The aim is to find, among 11 crystals that contain gallium, one with a formation energy of −0.853 eV/atom within 0.040 eV/atom. Candidates are calculated one at a time with PBEsol in VASP. For each candidate, previous calculations provide the mean nearest-neighbour distance, as shown below.

```json
[
  {"candidate": "AlGa4In2As7 (Imm2)", "mean nearest-neighbour distance (Å)": 2.4959},
  {"candidate": "BaGa2 (P6/mmm)", "mean nearest-neighbour distance (Å)": 2.8769},
  {"candidate": "GaW3 (Pm-3n)", "mean nearest-neighbour distance (Å)": 2.5489},
  {"candidate": "Al2Ga2SbAs2P (Ama2)", "mean nearest-neighbour distance (Å)": 2.4458},
  {"candidate": "ScVGaAs (Pmn2_1)", "mean nearest-neighbour distance (Å)": 2.5565},
  {"candidate": "Ga3AlAs4 (R3m)", "mean nearest-neighbour distance (Å)": 2.4520},
  {"candidate": "GaFeAs2O6 (R3)", "mean nearest-neighbour distance (Å)": 1.8481},
  {"candidate": "Al5GaP2N4 (P31m)", "mean nearest-neighbour distance (Å)": 1.9721},
  {"candidate": "TiGaFeCo (F-43m)", "mean nearest-neighbour distance (Å)": 2.4812},
  {"candidate": "Al2Ga2Bi2O9 (Pbam)", "mean nearest-neighbour distance (Å)": 1.8979},
  {"candidate": "GaInAs2 (Aem2)", "mean nearest-neighbour distance (Å)": 2.4980}
]
```

Within crystals that contain gallium, earlier data show that crystals with a larger mean nearest-neighbour distance mostly also have a higher formation energy. This is used to direct the search. The first candidate is BaGa2, whose formation energy comes out as −0.477 eV/atom. This is too high, so a crystal with a smaller mean nearest-neighbour distance is taken next: ScVGaAs, whose mean nearest-neighbour distance is 2.5565 Å. It gives −0.545 eV/atom. As the value is above the target, Al2Ga2SbAs2P is tried next, having a smaller mean nearest-neighbour distance (2.4458 Å). It yields −0.303 eV/atom. The result for Al2Ga2SbAs2P does not follow the rule of thumb and lies further from the target. Factors other than the mean nearest-neighbour distance must matter, so the search is continued. As the value is above the target, Al5GaP2N4 is tried next, having a smaller mean nearest-neighbour distance (1.9721 Å). It yields −0.838 eV/atom. With the target at −0.853 eV/atom, this result is close enough, and the search concludes with this crystal.